**Matching a required minimum direct gap across crystals of four elements**

Using HSE06+D3(BJ) in the unnamed code, we calculated the minimum direct gap for one candidate at a time in order to find which of 8 crystals of four elements reaches 2.46 eV within 0.20 eV. All calculations were carried out on structures relaxed beforehand with PBE. For each candidate the mean atomic mass is already available, and the values are listed below.

```
candidate   structure  mean atomic mass (u)
Mg2HfSnO6          R3                  44.2
LaYTa2S8           Cm                  70.5
LaScTa2S8          Cm                  66.9
In7Sb3As3P         P1                 101.8
Ga7Sb3As3P         P1                  79.2
Al7Sb3As3P         P1                  57.8
Li2TaNbO6          R3                  38.4
ZrHfTi2O8        Pmmm                  41.1
```

In previous work on crystals of four elements, crystals with a higher mean atomic mass were found for the most part to have a smaller minimum direct gap. This observation informed the order in which candidates were examined.

We began with ZrHfTi2O8, for which the minimum direct gap was calculated to be 3.39 eV.

With the result above the target, the search moved to Al7Sb3As3P, whose mean atomic mass is higher at 57.8 u, and obtained 2.32 eV.

As the value lies within the tolerance, this is the crystal sought, found after two runs.